This search looks for a maximum atomic spin moment of 3.18 μB, within 0.05 μB, among 9 crystals with the Heusler structure, calculating one candidate at a time with HSE06 in the unnamed code. Earlier calculations provide these volumes per atom for the candidates:

```
candidate  volume per atom (Å³)
MnCo2Ge                   11.71
GaFeCo2                   11.97
AlFeCo2                   11.48
MnGaRu2                   13.38
Al2CoNi                   11.90
FeCo2Pb                   14.41
CrCo2Ge                   11.50
MnAlCu2                   13.60
FeCo2Ge                   11.69
```

Earlier results for crystals with the Heusler structure show that a larger volume per atom mostly goes with a larger maximum atomic spin moment. This guides the choice.

1. The first candidate is MnGaRu2, with a maximum atomic spin moment of 3.70 μB.
2. This is too high, so the next candidate has a smaller volume per atom: GaFeCo2, at 11.97 Å³. It gives 3.22 μB.

This crystal is the one sought, and the search ends.